Calculations with Quantum ESPRESSO at the PBE level were used to find the thickness of a film with (11-20) faces for which the band gap of Al2SbP (R3m) lies within 0.05 eV of 0.67 eV. Only a fixed set of settings could be run, namely 4.1, 8.3, 12.4 and 16.6 Å.

The starting point was 16.6 Å, where the value came out as 0.52 eV. At the extreme setting used first, the result came out too low. This left settings on one side only, and the following run, at 12.4 Å, gave 0.65 eV. Since this value lies within the tolerance, no further runs were needed, and the search took two runs in total.